The task is to find the biaxial strain in the (001) plane at which the strain normal to the plane of Si2GeSn (P-4m2) reaches 1.53 %, within 0.20 %. This is answered by calculations with PET-OMat-S in UPET. The settings for which runs can be made are limited to -2.4, -1.2, +1.2 and +2.4 %. Values between or beyond these cannot be calculated.

The first run, at +1.2 %, gives -0.99 %.

The current value is too low. It is known that a crystal that is stretched in a plane usually gets thinner across it, so the search continues with -1.2 %, which yields 1.02 %.

Since the last step went the right way but fell short, the next run is at -2.4 %. It yields 2.00 %.

Since -2.4 % and -1.2 % are adjacent settings whose results enclose the target of 1.53 %, and neither lies within the tolerance, no suitable setting exists. The best available is -2.4 %, giving 2.00 %. A linear estimate between the two results puts the target at about -1.8 %.

The following table records each of the runs described above, in the order in which they were made.

```
strain (%)  normal strain (%)
1.2                     -0.99
-1.2                     1.02
-2.4                     2.00
```